Goal: find the strain along [1-100] under uniaxial stress at which Sc3InN4 (R-3m) has a minimum direct gap of 2.200 eV, within 0.005 eV. We use LAK calculations in VASP. Before these calculations, all structures had been relaxed with PBE. The data set covers 0, +1.2, +2.4 and +3.6 % and no other settings.

The first run, at 0 %, gives 2.271 eV.

At the end setting of the first run, the value was too high. So the search can only move one way. +1.2 % comes next, with a result of 2.237 eV.

A linear estimate places the target at about +2.5 %. So the next run is at +2.4 %, which gives 2.203 eV.

The result is within the tolerance, so no further run is needed.